## Finding the biaxial strain in the (001) plane that gives LaAl2BiO6 (I-42m) a chosen minimum direct gap

What biaxial strain in the (001) plane brings the minimum direct gap of LaAl2BiO6 (I-42m) to 2.50 eV? We accept anything within 0.01 eV and find it with optB88-vdW calculations in SIESTA 5.4.2. Before any of this, the structures had already been relaxed with PBE. Keep in mind that runs are possible only at -1.5, -0.75, 0, +0.75 and +1.5 %, and at no other setting.

First we try 0 %. The result is 2.55 eV. The value is above the target, and one point doesn't show us the direction. A second run at +1.5 % gives 2.45 eV.

Putting a straight line through the last two results puts the target at roughly +0.75 %. The closest setting is +0.75 %, and there we get 2.50 eV. Close enough, so no further runs are needed.